The density of states near the Fermi level of crystals of space group Pmn2_1 and the search for a match

The search covers 11 crystals of space group Pmn2_1. The goal is a density of states near the Fermi level of 0.49 states/eV per atom, within 0.01 states/eV per atom. One by one, candidates get an RPBE calculation in GPAW 26.7.0. The structures themselves were not relaxed here. That was done before, with PBEsol. Here are the candidates with their mean atomic mass, which is already known.

```
candidate  mean atomic mass (u)
FeCoB2                       34
HgSnB2C                      71
CrCoB2                       33
PdIrSi2                      89
Pt2SiGe                     123
GaPt2Sb                     145
HgGeB2C                      61
NiPdSi2                      55
CoPtB2                       69
CoNiB2                       35
PdPtSi2                      89
```

Earlier results for crystals of space group Pmn2_1 show a pattern. Those with a higher mean atomic mass mostly have a lower density of states near the Fermi level. This guides the choice of the next candidate.

1. For HgGeB2C, the first candidate, the density of states near the Fermi level is 0.23 states/eV per atom.
2. To bring the value up, we need a lower mean atomic mass. CrCoB2 has 33 u and gives 0.85 states/eV per atom.
3. A linear estimate points to a mean atomic mass near 49 u. The nearest remaining candidate is NiPdSi2, with 55 u. Its result is 0.25 states/eV per atom.
4. Fitting a straight line to the last two results gives a mean atomic mass of about 46 u. So CoNiB2 is next, at 35 u. Its result is 0.45 states/eV per atom.
5. The result is below the target. We turn to a crystal with a lower mean atomic mass: FeCoB2, at 34 u. Its result is 0.60 states/eV per atom.

So the search comes up empty. The wanted mean atomic mass should sit between 34 u and 35 u. That follows from the results so far and from the rule that guided the search. But none of the remaining candidates lies in that range. The closest was CoNiB2, with 0.45 states/eV per atom.